Calculations with PBEsol in Quantum ESPRESSO serve to find the strain along [100] under uniaxial stress that brings the density of TaNbB2 (Amm2) to 10.94 g/cm³, to within 0.01 g/cm³. Calculations are available only at 0, +1, +2 and +3 %, so the answer must be chosen from these settings.

A first calculation at +3 % yields 10.82 g/cm³.

The value so far is too low. Since stretching a crystal usually lowers its density, the next run uses +1 %, which gives 10.94 g/cm³.

This agrees with the target of 10.94 g/cm³ within the tolerance, so the search ends after two runs.